**Finding the biaxial strain in the (0001) plane that gives a target minimum direct gap for W2Mo2SeS7 (P3m1)**

For W2Mo2SeS7 (P3m1), I searched for the biaxial strain in the (0001) plane that gives a minimum direct gap of 1.79 eV within 0.01 eV, using vdW-DF-cx in SIESTA 5.4.2. All calculations use structures relaxed previously with PBE+D3(BJ). The setting can only take the values -1.5, -1, -0.5 and 0 %.

Starting at -0.5 % gives 1.66 eV.

Below the target, and one run cannot tell which way to move. At -1 %: 1.72 eV.

Fitting a line through the last two results puts the target near -1.58 %. I ran the nearest setting, -1.5 %: 1.79 eV.

That is close enough to 1.79 eV to be within the tolerance, so no further runs are needed.